## Search for the biaxial strain in the (0001) plane that sets the density of states near the Fermi level of ReMoTe2S2 (P3m1)

The aim is to find the biaxial strain in the (0001) plane at which ReMoTe2S2 (P3m1) has a density of states near the Fermi level of 0.399 states/eV per atom, within 0.004 states/eV per atom. The density of states near the Fermi level is calculated with LDA in PySCF. All calculations start from structures relaxed with PBE+D3(BJ). Calculations are available only at -2, -1, 0, +1 and +2 %.

We start at 0 %, which gives 0.412 states/eV per atom.

The value is above the target. Since a single run gives no direction, a second run follows at +2 %, with 0.478 states/eV per atom.

The value moved away from the target. A run on the other side, at -1 %, gives 0.401 states/eV per atom.

This run is within the tolerance, and the search concludes after three runs.

All runs from this section are summarized below in chronological order.

```
strain (%)  DOS within 0.2 eV of the Fermi level (states/eV per atom)
0                                                               0.412
2                                                               0.478
-1                                                              0.401
```